### Share of Be replaced by Zr as a control on the product of resistivity and mean free path of Be (hcp)

We ask at which share of Be replaced by Zr the product of resistivity and mean free path of Be (hcp) reaches 17.8 ×10⁻¹⁶ Ω m², within 0.3 ×10⁻¹⁶ Ω m², and answer with PBE calculations in VASP 6.6.1. Runs are available at 0, 16.7, 50 and 100 % and at no other setting, so the answer must be one of these.

At 0 %, our first run yields 19.3 ×10⁻¹⁶ Ω m².

Our first choice is the setting at one end of the range, and the result is too high. Only one side is left to search. We continue with 50 %, which gives 15.3 ×10⁻¹⁶ Ω m².

The last two runs, joined by a straight line, put the target at about 19 %. We take 16.7 % as the nearest setting and find 17.8 ×10⁻¹⁶ Ω m².

With this value inside the tolerance, the search is complete after three runs.